Screening of crystals that contain sodium for a target formation energy

The task is to find which of 13 crystals that contain sodium has a formation energy of -0.725 eV/atom, within 0.100 eV/atom. Single-candidate runs with r2SCAN in the unnamed code are used. Earlier calculations give the following values of the mean nearest-neighbour distance for the candidates.

```
candidate      structure  mean nearest-neighbour distance (Å)
NaCa2OsO6          Fm-3m                                 2.07
NaInW2O8            P2/c                                 1.89
Na4ZnHg3As4        I-42m                                 2.81
Na4LiBr5          I4/mmm                                 2.87
Na2ClF            P4/mmm                                 2.60
Na2CuF4           P2_1/c                                 2.01
NaLuRhSb           P-42m                                 2.92
Cs4NaLiCo2F12        R3m                                 2.19
NaSrIn2          Heusler                                 3.38
NaAgTe            P4/nmm                                 3.01
NaAlO2          P4_12_12                                 1.89
KNa2SbS4           I-42m                                 2.60
Na2La2Ti3O10      I4/mmm                                 2.00
```

In earlier results for crystals that contain sodium, mean nearest-neighbour distance and formation energy mostly rise together, with a larger mean nearest-neighbour distance corresponding to a higher formation energy. Candidates are chosen accordingly.

1. First, NaAlO2 is calculated, giving -2.815 eV/atom.
2. The result is too low. Na4LiBr5, with a larger mean nearest-neighbour distance of 2.87 Å, follows and gives -1.871 eV/atom.
3. Below target, so the next choice is NaSrIn2, with a larger mean nearest-neighbour distance of 3.38 Å. It yields -0.329 eV/atom.
4. Since the result exceeds the target, the search turns to NaAgTe, whose mean nearest-neighbour distance is smaller, at 3.01 Å. Its result is -0.658 eV/atom.

With a deviation from -0.725 eV/atom inside the tolerance, this crystal is the one sought.